This example searches 14 crystals that contain scandium for an effective hole mass of 0.505 mₑ, within 0.070 mₑ. Using VASP with r2SCAN+rVV10, we calculate the candidates one by one. The crystal structures were relaxed beforehand with PBEsol, a different method from the one used for these values.

Earlier calculations already give the band gap of each candidate, as listed in the table below.

<table>
<tr><th>candidate</th><th>structure</th><th>band gap (eV)</th></tr>
<tr><td>ScAlGaN3</td><td>Imm2</td><td>2.1</td></tr>
<tr><td>ScInSi2O7</td><td>C2/c</td><td>4.2</td></tr>
<tr><td>NaScTi2O6</td><td>P4/mmm</td><td>1.9</td></tr>
<tr><td>ScNbO4</td><td>I-4m2</td><td>2.5</td></tr>
<tr><td>YSc3B2N6</td><td>Cm</td><td>2.4</td></tr>
<tr><td>LaScAl2O6</td><td>Imm2</td><td>4.2</td></tr>
<tr><td>LaYSc2O6</td><td>P-3m1</td><td>3.7</td></tr>
<tr><td>YScN2</td><td>P3m1</td><td>0.3</td></tr>
<tr><td>Y2Sc2AlN5</td><td>R3m</td><td>0.5</td></tr>
<tr><td>ScInSe3</td><td>P6_3/mmc</td><td>0.6</td></tr>
<tr><td>ScAl2GaN4</td><td>Cm</td><td>3.5</td></tr>
<tr><td>YScAl2N4</td><td>Pmm2</td><td>1.2</td></tr>
<tr><td>LuScAl2O6</td><td>P4/mmm</td><td>2.2</td></tr>
<tr><td>YScGaN3</td><td>Imm2</td><td>1.4</td></tr>
</table>

Earlier results for crystals that contain scandium show that those with a larger band gap mostly have a larger effective hole mass, and this guides the choice of candidates.

Our first choice is NaScTi2O6, and its effective hole mass turns out to be 1.167 mₑ.

Too high. ScInSe3, with a smaller band gap of 0.6 eV, comes next. It yields 0.149 mₑ.

A linear estimate from the two most recent results suggests a band gap of roughly 1.1 eV. The closest candidate left is YScAl2N4, at 1.2 eV, which yields 0.424 mₑ.

A straight line through the last two results puts the target at a band gap of about 1.4 eV. Of the remaining candidates, YScGaN3 comes nearest, with 1.4 eV, and gives 0.477 mₑ.

Since the result lies within the tolerance of the target, this is the crystal we were searching for.